Which of 8 crystals of space group P-4m2 that contain palladium has an elastic constant C13 of 110 GPa, within 2 GPa? We calculate the elastic constant C13 one candidate at a time with SevenNet-l3i5 in SevenNet 0.13.0. Earlier calculations provide the following formation energies for the candidates.

| candidate | formation energy (eV/atom) |
|---|---|
| FeCoNi3Pd3 | 0.01 |
| Mn2AgPdAs2 | -0.08 |
| NiPd2SiGe2 | -0.32 |
| VFeNi3Pd3 | -0.10 |
| Mg3Ni8Pd | -0.19 |
| CoNi3PdPt3 | -0.09 |
| Fe3Pd3Pt2 | -0.07 |
| TiFeNi3Pd3 | -0.31 |

Earlier results for crystals of space group P-4m2 that contain palladium show that those with a higher formation energy mostly have a lower elastic constant C13, which guides our choice among them.

Mn2AgPdAs2 comes first, and its elastic constant C13 is 59 GPa.

The result is below the target. Next is Mg3Ni8Pd, with a lower formation energy of -0.19 eV/atom, giving 110 GPa.

The search ends here, since this crystal is the one that matches 110 GPa.